Suppose we need WMo3N4 (P6_3mc) with a density of 10.84 g/cm³, within 0.01 g/cm³. Which pressure achieves this? Calculations with r2SCAN in VASP 6.6.1 will tell. Calculations are available only at the following settings: 0, 2.5, 5 and 7.5 GPa.

Starting at 7.5 GPa, the calculation yields 11.06 g/cm³. Physics tells us that pressure raises the density. With the current value too high, the search moves to 5 GPa, which gives 10.99 g/cm³. The linear estimate from the last two runs is about −0.4 GPa. Taking the nearest setting, 0 GPa, we find 10.84 g/cm³. With this result inside the tolerance, the search ends after three runs.